The question here is the pressure at which the density of ZrSi3Ge2C2 (R3m) comes to 4.999 g/cm³, within 0.020 g/cm³. It is answered by calculations with PET-OMAD-S in UPET 0.3.1. Calculations can be done at 0, 2.5, 5 and 10 GPa and at no other setting.

At 10 GPa, the first run gives 5.170 g/cm³. It is known that pressure raises the density. With the current value too high, the search continues at 2.5 GPa, which yields 4.914 g/cm³. A straight line through the last two runs reaches the target at about 5.0 GPa. The nearest setting available is 5 GPa, which gives 5.004 g/cm³. This is within the tolerance, and the search ends.

The runs discussed so far appear in the table below, in chronological order.

\begin{tabular}{lr}
\hline
pressure (GPa) & density (g/cm³) \\
\hline
10 & 5.170 \\
2.5 & 4.914 \\
5 & 5.004 \\
\hline
\end{tabular}